### Locating the shear strain between [100] and [001] at which SiGe7Sn2C10 (C2) reaches a target minimum direct gap

This section determines the shear strain between [100] and [001] that gives SiGe7Sn2C10 (C2) a minimum direct gap of 1.371 eV, within 0.004 eV, from PBE calculations in GPAW. The available settings are limited to 0, +0.75, +1.5 and +2.25 %.

We start at 0 % and obtain 1.458 eV. Because the first run already sits at the end of the available range and its result is too high, the search continues on the one remaining side with +1.5 %, which yields 1.404 eV.

A linear estimate from the last two runs places the target near +2.42 %. We run the closest available setting, +2.25 %, and obtain 1.369 eV. The result meets the target of 1.371 eV within the tolerance, so the search stops after three runs.